The search covers 13 crystals of space group Pmmn, looking for one with a mean nearest-neighbour distance of 2.150 Å, within 0.030 Å. Each candidate is calculated separately with PBE in VASP 6.6.1. What is known in advance is the mean atomic mass of each candidate, given in the following table.

```
candidate   mean atomic mass (u)
CoNiIr2Ru4                   113
Pd4SiGe                       88
Au3Pd                        174
ZrHfSi2                       81
AgPd                         107
Ni4SiGe                       56
Hf2CN                         96
Sc4GaInN6                     37
ZrTiC2                        41
ScGaN2                        36
HfNbC2                        74
Pt4SiGe                      147
Sn2SeS                        87
```

The search is guided by earlier results for crystals of space group Pmmn, in which a higher mean atomic mass usually came with a larger mean nearest-neighbour distance.

The search starts with Pt4SiGe, whose mean nearest-neighbour distance turns out to be 2.431 Å. Since the result is too high, the search turns to AgPd, whose mean atomic mass is lower at 107 u. Its result is 2.804 Å. Against the rule of thumb, AgPd takes us further from the target. The mean atomic mass is evidently not the only thing that counts, and the search continues. Since the result is too high, the search turns to ScGaN2, whose mean atomic mass is lower at 36 u. Its result is 2.154 Å. That is close enough to the target to end the search, after three runs, with this crystal.